Search for the biaxial strain in the (0001) plane that brings the density of Mg2ScSe3F (P-6m2) to 4.516 g/cm³, within 0.020 g/cm³. The values are calculated with PBE in GPAW. Only the following settings are available: -3, -1.5, 0, +1.5 and +3 %.

The first run is at -3 %. It gives 4.625 g/cm³.

Because stretching a crystal usually lowers its density and the current value is too high, the next setting to try is -1.5 %. This yields 4.523 g/cm³.

This lies within the tolerance. The search ends.